The question was at which pressure Cu (fcc) would have a lattice parameter a of 3.595 Å, to within 0.004 Å. Calculations with MEAM in LAMMPS were used to answer it. The only settings at which runs could be carried out were 0, 2.5, 5, 7.5 and 10 GPa.

At 0 GPa, the first calculation gave 3.613 Å. At this point the value was too high. From physics, pressure usually shortens the lattice parameters. Following this, 5 GPa was run next and gave 3.574 Å.

A linear estimate from the last two runs put the target at about 2.3 GPa. The closest setting available was 2.5 GPa, and the run there gave 3.593 Å. This was within the tolerance of the target, so the search ended.

The following table summarises the runs described above in the order in which they were performed.

| pressure (GPa) | a (Å) |
|---|---|
| 0 | 3.613 |
| 5 | 3.574 |
| 2.5 | 3.593 |